Looking for the pressure that gives Ga3AlN4 (Pm) a minimum direct gap of 2.890 eV (within 0.030 eV). Using PBEsol in Quantum ESPRESSO 7.5. Settings are limited to 0, 5, 10, 15 and 20 GPa. Other values cannot be run.

First calculation at 10 GPa gives 2.730 eV.

Too low. Probe at 15 GPa to find the direction. It gives 2.874 eV. The result is within the tolerance. The search is finished after two runs.